Locating a prescribed formation energy within a set of crystals of space group P4/mmm

The question is which of 8 crystals of space group P4/mmm has a formation energy of −2.6177 eV/atom, to within 0.1000 eV/atom. Candidates are calculated one after the other with PBE in Quantum ESPRESSO.

The mean nearest-neighbour distance of every candidate is known from earlier calculations. The following table collects these values.

| candidate | mean nearest-neighbour distance (Å) |
|---|---|
| MnCu3 | 2.553 |
| ScHF2 | 1.992 |
| FeCoNi5Pt | 2.512 |
| RbYCr2O6 | 2.056 |
| InAgSe2 | 2.812 |
| GaInP2 | 2.627 |
| GaInAs2 | 2.819 |
| GaInSb2 | 3.148 |

For crystals of space group P4/mmm, those with a larger mean nearest-neighbour distance have mostly shown a higher formation energy in earlier results. The choice of the next candidate follows this pattern.

First, MnCu3 is examined. Its formation energy is 0.0988 eV/atom. The target lies below this value. The next crystal should have a smaller mean nearest-neighbour distance, and ScHF2, at 1.992 Å, is chosen. Its result is −2.7494 eV/atom. Fitting a straight line through the last two results points to a mean nearest-neighbour distance of about 2.018 Å. RbYCr2O6 is the closest candidate left, at 2.056 Å, and gives −2.1890 eV/atom. The search ends without a match. The results so far and the rule that guided the search put the mean nearest-neighbour distance of the wanted crystal between 1.992 Å and 2.056 Å. None of the untried candidates falls in that range. The closest result was that of ScHF2, at −2.7494 eV/atom.